Using UPET 0.3.1 with PET-OMat-S, I determine at which pressure the mean nearest-neighbour distance of FeNiB (Ima2) is 2.114 Å, to within 0.002 Å. I can run the calculations only at the following settings: 0, 4, 8 and 16 GPa.

I start at 0 GPa. The result is 2.135 Å. So far the value is too high. It is known that pressure usually brings the atoms closer together. I therefore choose 4 GPa as the next setting and obtain 2.124 Å. Drawing a straight line through the last two runs puts the target at roughly 7.6 GPa. I take 8 GPa, the nearest available, and get 2.113 Å. This is within the tolerance, so I stop here.